At what biaxial strain in the (110) plane does the volume per atom of CdSe (zinc blende) reach 28.933 Å³, to within 0.030 Å³? In this example we answer that question with SCAN calculations in GPAW. You cannot pick any setting you like, though. A run can be carried out at 0, +0.8, +1.6 and +2.4 % only.

Our first calculation is at 0 %. The result is 28.485 Å³.

At the moment the value is too low. It helps to recall that stretching a crystal usually gives it more volume. Following this, we choose +1.6 %, and the result is 28.939 Å³. That falls within the tolerance, and the search is complete.